Which of 13 crystals of space group Cmmm that contain tungsten has a transverse speed of sound of 3.87 km/s, within 0.07 km/s? We calculate the transverse speed of sound for one candidate at a time, using PET-OMat-S in UPET 0.3.1. The following table lists the mean atomic mass of the candidates, which is already known.

```json
[
  {"candidate": "NbAl6W", "mean atomic mass (u)": 54.83},
  {"candidate": "NbW5", "mean atomic mass (u)": 168.68},
  {"candidate": "TaW4Mo3", "mean atomic mass (u)": 150.52},
  {"candidate": "VWSi4", "mean atomic mass (u)": 57.85},
  {"candidate": "Co2WMo", "mean atomic mass (u)": 99.41},
  {"candidate": "ZrHf2WN4", "mean atomic mass (u)": 86.01},
  {"candidate": "VW3", "mean atomic mass (u)": 150.62},
  {"candidate": "Fe2NiW2", "mean atomic mass (u)": 107.61},
  {"candidate": "ReW2S6O3", "mean atomic mass (u)": 66.19},
  {"candidate": "Ti6Co2NiW3", "mean atomic mass (u)": 84.61},
  {"candidate": "NbWSi4", "mean atomic mass (u)": 64.85},
  {"candidate": "TaAl6W", "mean atomic mass (u)": 65.84},
  {"candidate": "WMoSi2Ge2", "mean atomic mass (u)": 80.20}
]
```

For crystals of space group Cmmm that contain tungsten, earlier results show that the mean atomic mass and the transverse speed of sound mostly move in opposite ways. So a higher mean atomic mass points to a lower transverse speed of sound. I chose candidates with this in mind.

We start with ReW2S6O3. The result is 3.47 km/s. That value is too low. We move to a lower mean atomic mass and take NbAl6W, whose mean atomic mass is 54.83 u. The result is 3.91 km/s. It meets the target within the tolerance. The search needed two runs to find this crystal.